We seek the biaxial strain in the (0001) plane at which Sc3AlIn2N6 (P3m1) has a band gap of 0.630 eV, to within 0.007 eV, and determine it with PBE calculations in GPAW. A word on the structures: they were relaxed with PBEsol before the calculations reported here. We are restricted to the settings -0.75, 0, +0.75 and +1.5 %, since these are the only ones for which calculations can be run.

The first run, at 0 %, gives 0.695 eV.

The value is too high. Since one run alone does not show which way to go, we make a second at -0.75 %, which gives 0.630 eV.

That is within the tolerance, and the search stops here.